### Selecting crystals of space group P4_2/mnm by their volume per atom: a worked example

Among 8 crystals of space group P4_2/mnm, we look for a volume per atom of 10.217 Å³ with a tolerance of 0.800 Å³. The volume per atom of each candidate is calculated with optB88-vdW in SIESTA, one at a time. The mean atomic mass is known for all candidates and is given below.

| candidate | mean atomic mass (u) |
|---|---|
| CdO | 64.2 |
| MgSe | 51.6 |
| SiO2 | 20.0 |
| CdSe | 95.7 |
| SnO2 | 50.2 |
| ZrO2 | 41.1 |
| ZnSe | 72.2 |
| Se2C | 56.7 |

The choice is guided by earlier results for crystals of space group P4_2/mnm. In these, the crystals with a higher mean atomic mass mostly also have a larger volume per atom. The first candidate is Se2C. Its volume per atom comes out as 30.010 Å³. Too high. Following the rule of thumb, we pick SiO2, with a lower mean atomic mass of 20.0 u. The result is 8.111 Å³. The value is short of the target, so a crystal with a higher mean atomic mass comes next. For ZrO2, with 41.1 u, the result is 13.055 Å³. No crystal was found. To see why the search stops, compare two facts. First, the results so far and the search rule require a mean atomic mass between 20.0 u and 41.1 u. Second, none of the candidates not yet tried lies in that range. The result nearest to the range was 8.111 Å³, for SiO2.